Using PBE in ABINIT, we searched for the pressure at which the mean nearest-neighbour distance of ScGaO3 (R3c) equalled 1.9673 Å within 0.0010 Å. Only 0, 2.5, 5, 7.5 and 10 GPa were open to calculation, so the answer had to be chosen from among these values.

A first run was made at 0 GPa. It gave 1.9747 Å. The result so far was too high. Since pressure usually brings the atoms closer together, the next run used 2.5 GPa, which gave 1.9679 Å. The result was close enough to 1.9673 Å, within the tolerance, and the search stopped here.